Which of 13 crystals of space group C2/m that contain sulfur has a density of 6.2 g/cm³, within 0.1 g/cm³? We calculate the density one candidate at a time with LDA in SIESTA 5.4.2.

The table below lists the mean atomic mass of each candidate, which is already known:

```
candidate   mean atomic mass (u)
ZrPtSe2S2                   84.7
TiSnS4                      49.1
HfPtS4                      83.6
HfSnS4                      70.9
BiSbS3                      85.4
VPt2S6                      70.4
SnPb4Te3S2                 139.4
ZrSnS4                      56.4
Ga2SeS                      62.6
W2Se3S                     106.1
Bi4Te4SeS                  145.7
PdBi2S6                     79.6
V3S4                        40.2
```

In earlier results for crystals of space group C2/m that contain sulfur, the mean atomic mass and the density mostly rose together, with a higher mean atomic mass matching a higher density. This informs which candidate comes next.

1. Starting with W2Se3S, we obtain 9.2 g/cm³.
2. Too high. The next choice is V3S4, whose mean atomic mass of 40.2 u is lower, and its result is 4.6 g/cm³.
3. From the last two results, a linear estimate points to a mean atomic mass of roughly 63.1 u. Among those left, Ga2SeS is closest with 62.6 u. It returns 4.6 g/cm³.
4. This is too low, so the next candidate has a higher mean atomic mass: BiSbS3, with 85.4 u. It gives 6.2 g/cm³.

With this, the crystal that was looked for is found.